Which of 11 films with (11-20) faces has a net spin moment per atom of 1.16 μB within 0.05 μB is determined by PBE calculations in the unnamed plane-wave code, one candidate at a time. The density of states near the Fermi level of each candidate is known from earlier calculations:

```
candidate            crystal structure                    film  DOS within 0.2 eV of the Fermi level (states/eV per atom)
TiWCN(11-20)                      P3m1                   5.8 Å                                                       0.66
CoCu(11-20)                    WC type                   7.5 Å                                                       1.07
CoNiPt(11-20)                     P3m1                   6.6 Å                                                       1.19
Co2Pt3Ir(11-20)                      –  8 Å, Ir at the surface                                                       1.29
Co4Ni2Rh(11-20)                    R3m                   5.1 Å                                                       1.26
VSi3C4(11-20)                     P3m1                   4.7 Å                                                       0.31
Ni2Cu5(11-20)                     R-3m                   6.3 Å                                                       0.72
Al3Ni2Pt2Ru3(11-20)                  –  8 Å, Ru at the surface                                                       0.77
CoPt(11-20)                       R-3m                   6.8 Å                                                       1.25
CoW(11-20)                     WC type                   4.0 Å                                                       1.12
NaFeO2(11-20)                     R-3m                   7.6 Å                                                       0.28
```

In films with (11-20) faces, earlier results link a higher density of states near the Fermi level mostly to a larger net spin moment per atom. This trend guides which candidate comes next.

1. Co4Ni2Rh(11-20) comes first and gives 1.38 μB.
2. To lower the result, CoW(11-20) is chosen for its lower density of states near the Fermi level of 1.12 states/eV per atom. It gives 0.69 μB.
3. This is too low, so a crystal with a higher density of states near the Fermi level is next: CoPt(11-20), at 1.25 states/eV per atom. It gives 1.17 μB.

This lies within tolerance, so this crystal is the one sought.